The task is to find the biaxial strain in the (110) plane at which CsAu (CsCl type) has a band gap of 0.613 eV, within 0.007 eV. The runs use WC in PySCF 2.15.1. The crystal structures were relaxed beforehand with another method, PBEsol. Only the following settings are available: -2.4, -1.2, 0, +1.2 and +2.4 %.

Starting at 0 %, the result is 0.625 eV. The result lies above the target. To find the direction, a second run is made at +2.4 %: 0.666 eV. By a linear estimate from the last two runs, the target lies near -0.7 %. The closest setting available, -1.2 %, gives 0.592 eV. The target of 0.613 eV lies between the results for -1.2 % and 0 %, which are neighbouring settings, but neither result is within the tolerance. The closest is 0 %, with 0.625 eV. A straight line between the two results reaches the target at about -0.4 %.